## The maximum zone-centre phonon frequency without LO shift of crystals of space group I4mm: a screening for a target value

The question is which of 11 crystals of space group I4mm has a maximum zone-centre phonon frequency without LO shift of 551.96 cm⁻¹, to within 20.00 cm⁻¹. Candidates are calculated one after the other with MACE-MPA-0 in MACE.

The mean atomic mass is already known for every candidate. The table below lists it.

| candidate | mean atomic mass (u) |
|---|---|
| SrMnOsO4 | 57 |
| Ti2Cu3RuW2 | 94 |
| VWO5 | 45 |
| Sr3HfSnO7 | 56 |
| ZrHfVN3 | 60 |
| Hf3VCN3 | 80 |
| Ba4BiPS | 117 |
| KFe2BiAs | 87 |
| BaTiTeO2 | 69 |
| EuGaRu2As | 100 |
| SrRhPbO4 | 66 |

Earlier work on crystals of space group I4mm links the mean atomic mass to the maximum zone-centre phonon frequency without LO shift inversely. Where the mean atomic mass is higher, the maximum zone-centre phonon frequency without LO shift mostly falls. This guides the selection.

1. The calculation begins with Ba4BiPS and yields 258.52 cm⁻¹.
2. Too low a value calls for a lower mean atomic mass. The candidate Ti2Cu3RuW2, with 94 u, is calculated next and gives 241.34 cm⁻¹.
3. Contrary to the expected trend, Ti2Cu3RuW2 takes the value further from the target. This shows that the mean atomic mass is not the only factor. The search continues. Since the result is too low, a candidate with a lower mean atomic mass is chosen. SrRhPbO4 has a mean atomic mass of 66 u and gives 556.33 cm⁻¹.

This is the crystal that was looked for. No further candidate needs to be examined.